SiC (P6_3mc): the band gap as a function of the biaxial strain in the (11-20) plane

For SiC (P6_3mc), the band gap is to be brought to 2.45 eV, within 0.02 eV, by varying the biaxial strain in the (11-20) plane. Calculations with rMGGAC in VASP supply the values. Relaxation of the structures was done separately, with r2SCAN, before the present calculations. Calculations are available only at 0, +1, +2 and +3 %.

Run one is made at 0 % and gives 2.67 eV. A value too high at the extreme setting leaves settings on one side only. Of these, +2 % comes next. Its result is 2.45 eV. This is within the tolerance, and the search ends.